We sought the biaxial strain in the (010) plane at which the density of W4Si5Ge3 (Cm) reaches 10.383 g/cm³, within 0.030 g/cm³, using PET-MAD-S 1.6 calculations in UPET. Runs can be carried out only at 0, +1.2, +2.4 and +3.6 %, with no intermediate settings.

The first run, at +1.2 %, gives 10.612 g/cm³. So far the value is too high. It is known that stretching a crystal usually lowers its density, and the search therefore continues with +3.6 %, for which we obtain 10.197 g/cm³. The linear estimate based on the last two runs is about +2.5 %, and the closest setting that can be used, +2.4 %, gives 10.402 g/cm³. The run at +2.4 % gives 10.402 g/cm³ and thus meets the target, which completes the search after three runs.